A search through crystals of space group Pmm2 for a given transverse speed of sound

One of 13 crystals of space group Pmm2 is wanted with a transverse speed of sound of 2.526 km/s, within 0.080 km/s. Candidates are calculated one at a time with PET-OMat-S, using UPET.

For every candidate, the volume per atom is known from previous calculations, as the following table shows.

```
candidate	volume per atom (Å³)
Ni3Cu3Sn2	13.58
Nb3VP4	15.55
Nb3Al3Ru2	15.88
VWN2	9.54
Fe3Co5	10.02
Hg4TeSeS2	30.29
In3SbP2	29.57
Fe3CoNi5Pt3	12.38
AlGaIn2As4	26.53
AlGaPN	15.49
WMoN2	10.26
RuMoSiGe	14.05
Co6PdRu	11.95
```

In earlier calculations on crystals of space group Pmm2, a larger volume per atom has mostly been accompanied by a lower transverse speed of sound, which gives the search a sensible direction. The search starts with AlGaPN, which gives 4.165 km/s. That is too high, so the next candidate should have a larger volume per atom: In3SbP2, with 29.57 Å³. It gives 2.285 km/s. A straight line through the last two results puts the target at a volume per atom of about 27.77 Å³. Of the crystals left, AlGaIn2As4 comes closest with 26.53 Å³, and it gives 2.478 km/s. This result is close enough to the target of 2.526 km/s, which makes this crystal the one sought.